This entry searches 13 crystals that contain antimony for a transverse speed of sound of 2.000 km/s within 0.040 km/s. Each candidate is calculated in turn with PET-MAD-S 1.6 in UPET 0.3.1.

Candidates listed with their known mean atomic mass:

| candidate | structure | mean atomic mass (u) |
|---|---|---|
| Zr2GaSb3 | P-4m2 | 103 |
| GaIn5Sb6 | P3m1 | 115 |
| Al6SbAs3P2 | P3m1 | 48 |
| Al5InSbAs5 | Pm | 62 |
| GaIn3Sb3N | Amm2 | 99 |
| Cd2Sn2Bi3Sb | C2 | 151 |
| In4SbAs3 | P-43m | 101 |
| AlIn5SbAs3P2 | P1 | 84 |
| Ca2AgSb | Heusler | 77 |
| AlGa2Cd3Sb3Te3 | Cm | 104 |
| GaIn3Sb2As2 | Pmm2 | 101 |
| AlGaSbP | Cm | 62 |
| Al2In4Sb5P | P3m1 | 96 |

Among crystals that contain antimony, a higher mean atomic mass has mostly gone with a lower transverse speed of sound in earlier results. The choice of the next candidate relies on this, within crystals that contain antimony only. AlGa2Cd3Sb3Te3 comes first and gives 1.945 km/s. Below target, so a lower mean atomic mass is needed. In4SbAs3, at 101 u, gives 2.011 km/s. The search stops here, since this crystal meets the target. Total: two runs.